## The volume per atom of Si3Ge (P3m1) as a function of biaxial strain in the (10-10) plane

The aim is to find the biaxial strain in the (10-10) plane that brings the volume per atom of Si3Ge (P3m1) to 22.576 Å³, within 0.050 Å³. Each run is a GFN1-xTB calculation in tblite 0.8.0. For reference, the available settings are -1, 0, +1 and +2 %, and no others.

A first run is made at +2 %. The result is 23.187 Å³. The value so far is too high. Since stretching a crystal usually gives it more volume, the next run moves to 0 %, which gives 22.561 Å³. That is close enough to the target of 22.576 Å³, and the search stops here. The exact target of 22.576 Å³ would lie at about +0.05 %, by interpolation between the runs.